**Finding a target Fermi velocity among crystals of space group P3m1 that contain rhodium**

One candidate at a time, the Fermi velocity of 8 crystals of space group P3m1 that contain rhodium is calculated with PBE in GPAW until one comes to 2.923 ×10⁵ m/s, within 0.060 ×10⁵ m/s. The following table gives the known mean atomic mass of every candidate.

| candidate | mean atomic mass (u) |
|---|---|
| MnRhBiAs | 110.44 |
| CoRhBiAs | 111.44 |
| NiCuRh | 75.05 |
| FeRhBiAs | 110.66 |
| NiRhRu | 87.56 |
| CoRh | 80.92 |
| Co2NiRh | 69.87 |
| NiRhBiAs | 111.38 |

Trend from earlier results, limited to crystals of space group P3m1 that contain rhodium: higher mean atomic mass, mostly higher Fermi velocity. Candidates are picked accordingly. The first candidate is NiRhBiAs, with a calculated Fermi velocity of 5.019 ×10⁵ m/s. The value is above the target, so Co2NiRh comes next. Its mean atomic mass, 69.87 u, is lower, and its result is 2.948 ×10⁵ m/s. This crystal meets the criterion, so no further candidates are checked.